Using rSCAN in GPAW, we vary the biaxial strain in the (001) plane for BaTiO3 (P4mm) until its minimum direct gap comes to 2.87 eV, within 0.02 eV. Structure relaxation had been done separately, with PBE. Keep in mind that runs can be done only at -3.6, -2.4, -1.2 and 0 %.

We start at 0 % and obtain 2.73 eV. Since the first run already used a setting at the edge of the range and gave too low a value, only one direction is left. The run with -1.2 % gives 2.87 eV. This is within the tolerance, so the search ends here.